At which biaxial strain in the (0001) plane does the density of Ge3N4 (P6_3/m) reach 5.21 g/cm³, within 0.01 g/cm³? We answer this with PET-OMat-S calculations in UPET. Calculations are available only at -1.2, 0, +1.2 and +2.4 %.

A first calculation at 0 % yields 5.12 g/cm³.

The current value is too low, and stretching a crystal usually lowers its density. The search therefore moves to -1.2 %, with 5.21 g/cm³.

This meets the target of 5.21 g/cm³ within tolerance, ending the search after two runs.